# Matching a target band gap within a set of crystals of space group R3c

In this exercise, we search 10 crystals of space group R3c for one with a band gap of 2.26 eV, to within 0.10 eV. Each candidate is calculated separately with SCAN in GPAW 26.7.0. For the geometry, we used structures that had already been relaxed with PBEsol.

The table below lists the mean atomic mass of each candidate, which is already known.

```
candidate  mean atomic mass (u)
LiTaO3                     47.2
SiPbS3                     66.3
LiBiO3                     52.8
NaTaO3                     50.4
GaInS3                     56.1
LiNbO3                     29.6
AlGaO3                     28.9
GaInO3                     46.5
ScGaO3                     32.5
AlGaS3                     38.6
```

For crystals of space group R3c, a higher mean atomic mass mostly goes with a smaller band gap, according to earlier results. This helps us decide which candidate to try. First we calculate LiNbO3 and obtain 4.01 eV. The value is too high, so we choose GaInO3, which has a higher mean atomic mass of 46.5 u. The calculation gives 2.28 eV. We have found it: GaInO3, with 2.28 eV, after two runs.